**Which of the crystals of space group Amm2 that contain selenium has the Young's modulus we want**

Among 12 crystals of space group Amm2 that contain selenium, I searched for one with a Young's modulus of 22.89 GPa, within 1.00 GPa. The calculations used SevenNet-l3i5 in SevenNet 0.13.0, one candidate per run. From earlier calculations we have the mean nearest-neighbour distance for each candidate:

```
candidate     mean nearest-neighbour distance (Å)
RbNbSe3                                      2.70
Y3BiSe2O4                                    2.45
BaTiSe3                                      2.67
Zn2Cd2Te2SeS                                 2.56
Cd4Te2SeS                                    2.69
YBi3Se2O4                                    2.49
Zn4Te2SeS                                    2.49
Zn3CdTe2SeS                                  2.53
Ba2Fe4Se3S3                                  2.39
MgZn2CdSe4                                   2.52
KNa2Se3                                      2.82
Mn2SeSO8                                     1.67
```

Earlier results tell us something about crystals of space group Amm2 that contain selenium. When the mean nearest-neighbour distance is larger, the Young's modulus is mostly lower. I relied on that. The first candidate is Zn2Cd2Te2SeS. Its Young's modulus comes out as 44.75 GPa. That is too high. So the next candidate has a larger mean nearest-neighbour distance: RbNbSe3, at 2.70 Å. It gives 33.10 GPa. From the last two runs, a linear estimate gives a mean nearest-neighbour distance of roughly 2.82 Å. KNa2Se3 has 2.82 Å, the nearest of those left. The result is 23.37 GPa. That settles it, after three runs in total.